Which of these 15 films that contain selenium has an ionisation energy of 4.754 eV, give or take 0.070 eV? We go through them one by one, computing the ionisation energy with PBEsol in GPAW 26.7.0.

To start with, this is the band gap of each candidate from earlier calculations:

| candidate | crystal structure | film | band gap (eV) |
|---|---|---|---|
| Sn2PbTe2Se(11-20) | P3m1 | 6.6 Å | 0.333 |
| BaTiAg2Se4(001) | I222 | 4.2 Å | 1.584 |
| MgSe(11-20) | wurtzite | 4.2 Å | 3.107 |
| Cd3TeSeS(010) | Cm | 6.5 Å | 1.548 |
| MgCdSeS(11-20) | P3m1 | 6.3 Å | 2.394 |
| TlHgSe(001) | – | 7 Å, Tl at the surface | 0.465 |
| Sn7Se5S2(110) | C2/m | 8.1 Å | 0.619 |
| MgZnSeS(11-20) | P3m1 | 6.0 Å | 2.712 |
| CdSe(110) | rock salt | 4.0 Å | 0.822 |
| Zn2TeSe(11-20) | R3m | 6.2 Å | 1.610 |
| ScTlSe2(11-20) | R-3m | 7.8 Å | 1.250 |
| Cd3Se2S(10-10) | P-3m1 | 6.8 Å | 0.431 |
| AgAuSe2(010) | – | 8 Å, Ag at the surface | 0.175 |
| InAgSe2(110) | I-42d | 4.3 Å | 1.827 |
| Cs2NbCuSe4(100) | Fddd | 5.7 Å | 0.217 |

For films that contain selenium, earlier results show that the band gap and the ionisation energy mostly rise together, with a larger band gap going along with a higher ionisation energy, and that guides the search. The first candidate is TlHgSe(001), with an ionisation energy of 4.292 eV. Since that is too low, CdSe(110), with a larger band gap of 0.822 eV, is next. Result: 5.151 eV. Following a straight line through the last two results lands at a band gap near 0.657 eV. Sn7Se5S2(110), at 0.619 eV, is the nearest remaining match, and it gives 4.777 eV. So this is the crystal we were looking for.